### Setting biaxial strain in the (0001) plane so that GaSe (P6_3/mmc) has the wanted band gap

r2SCAN+D3(BJ) calculations in GPAW are used to find the biaxial strain in the (0001) plane at which GaSe (P6_3/mmc) has a band gap of 1.479 eV, to within 0.030 eV. The available settings are 0, +0.8, +1.6 and +2.4 %, and no runs can be made at other values.

At +1.6 % the calculation gives 1.089 eV. Below target. To find the direction, a second run at +0.8 %: 1.285 eV.

The last two points put the target near +0.01 % on a straight line. Run at 0 %, the nearest available, gives 1.487 eV. This is within the tolerance, so the search ends.

The table gives every run in the order it was carried out.

| strain (%) | band gap (eV) |
|---|---|
| 1.6 | 1.089 |
| 0.8 | 1.285 |
| 0 | 1.487 |